Which thickness of a film with (001) faces brings the work function of HfC (rock salt) to 3.076 eV, within 0.050 eV? Calculations with PBE, carried out in GPAW, settle this. Runs are possible at 4.7, 7, 9.3 and 11.6 Å and at no other setting.

The first run, at 7 Å, gives 3.880 eV. The first result is too high. A second run at 11.6 Å is needed to see the trend, and it gives 4.143 eV. That step took the result in the wrong direction. At 4.7 Å, on the opposite side, the value is 3.093 eV. This meets the target of 3.076 eV within the tolerance. The search stops after three runs.